For V4FeCuO12 (P-1), the strain along [100] under uniaxial stress is sought at which the volume per atom comes to 11.988 Å³ (within 0.020 Å³). The runs use LDA in the unnamed plane-wave code. Only the settings -1, -0.5, 0, +0.5 and +1 % are available for runs.

The search starts at −1 %, which gives 11.624 Å³. −0.5 % is chosen next, because the value is too low and stretching a crystal usually gives it more volume. It gives 11.856 Å³. Drawing a straight line through the last two results puts the target near −0.22 %. The run at 0 %, the nearest setting, gives 11.913 Å³. The last two runs give a linear estimate of about +0.66 %. At +0.5 %, the nearest available setting, the result is 11.993 Å³. This matches the target of 11.988 Å³ within the tolerance, so the search ends after four runs.